The target is a basal-plane phonon-limited electron mobility at 300 K of 70 cm²/(V s), with a tolerance of 8 cm²/(V s). There are 8 crystals of space group P-3m1 to choose from. We calculate them one at a time, with r2SCAN in VASP. Mobilities combine HSE06 bands (VASP) with GGA electron–phonon couplings (Quantum ESPRESSO). Earlier calculations give the band gap of each candidate. The table below lists these values.

```json
[
  {"candidate": "SrAl2C2", "band gap (eV)": 0.680},
  {"candidate": "SrZn2As2", "band gap (eV)": 0.711},
  {"candidate": "SrCa2S3", "band gap (eV)": 2.810},
  {"candidate": "SrZn2P2", "band gap (eV)": 1.090},
  {"candidate": "MgZn2O3", "band gap (eV)": 2.581},
  {"candidate": "Sr2CaTe3", "band gap (eV)": 2.071},
  {"candidate": "SrCa2Se3", "band gap (eV)": 2.540},
  {"candidate": "SrCa2N2", "band gap (eV)": 2.093}
]
```

Here is a useful pattern from earlier results. Among crystals of space group P-3m1, the basal-plane phonon-limited electron mobility at 300 K is mostly lower when the band gap is larger. This guides the search.

We start with SrAl2C2. The calculation gives 223 cm²/(V s). The result is above what we want. We turn to Sr2CaTe3, which has a larger band gap of 2.071 eV. Its calculation gives 70 cm²/(V s). That is a match. The crystal meets the target of 70 cm²/(V s), and the search ends after two runs.